At which biaxial strain in the (001) plane does the mean nearest-neighbour distance of Sn (diamond) come to 2.827 Å, within 0.001 Å? Calculations with GFN1-xTB, carried out in tblite, are used to answer this. A run may be performed at each of the settings -1.5, -0.75, 0, +0.75 and +1.5 %, but at no other setting.

A first run is made at 0 %. It gives 2.817 Å. The current value is too low. It is known that stretching a crystal usually moves its atoms apart, so the search continues with +1.5 %, which yields 2.827 Å. The target is thus met within the tolerance, and the search concludes after two runs.